# Looking through crystals that contain zirconium for a given density

I am looking for a crystal among 15 crystals that contain zirconium whose density is 7.5 g/cm³, within 0.2 g/cm³. Each candidate is calculated in turn with PBE in CP2K 2026.2.

Each candidate's mean atomic mass is already available and appears in the table below.

| candidate | structure | mean atomic mass (u) |
|---|---|---|
| Zr3Hf3N4O6 | Cm | 60 |
| Zr4HgGeC2 | P-6m2 | 83 |
| ZrHfCo4Si4 | C2/m | 62 |
| ZrPtSi2 | Pmn2_1 | 86 |
| Sr2Zr2P3Cl3 | Amm2 | 56 |
| Zr2Ge2TeO | P4mm | 79 |
| Zr2AlC | P6_3/mmc | 55 |
| MgZrO3 | I4/mcm | 33 |
| Zr3Si3N8 | R-3m | 34 |
| ZrHf2TiSi4 | Pmm2 | 76 |
| Zr7N4O8 | P-1 | 43 |
| ZrSiGe2O8 | P2/m | 33 |
| ZrTaGe2 | Pmm2 | 104 |
| Zr2NbGeO8 | P-4m2 | 40 |
| PbZrO3 | Pnma | 69 |

Among crystals that contain zirconium, the mean atomic mass and the density have mostly risen together in earlier results: where the mean atomic mass is higher, the density is usually higher. The search uses this as a guide.

1. I start with ZrPtSi2, which gives 8.9 g/cm³.
2. Too high, so I pick PbZrO3, whose mean atomic mass is lower at 69 u. Its result is 7.9 g/cm³.
3. A straight line through the last two results puts the target at a mean atomic mass of about 62 u. Of those left, ZrHfCo4Si4 comes nearest (62 u). It gives 7.6 g/cm³.

With this, the crystal that meets the target of 7.5 g/cm³ is found, and the search ends.